The question is at which pressure the mean nearest-neighbour distance of BaZr2PbO6 (P4/mmm) reaches 2.215 Å, within 0.002 Å. I answered it with PBEsol calculations in VASP. Calculations can only be done at 0, 3, 6 and 9 GPa.

The first run, at 0 GPa, gives 2.251 Å. So far the value is too high. The next setting follows from the fact that pressure usually brings the atoms closer together, which points to 6 GPa. Its result is 2.226 Å. From the last two runs, a linear estimate lands at about 8.6 GPa. At 9 GPa, the closest setting available, the result is 2.215 Å. That result is within the tolerance of the target, which ends the search.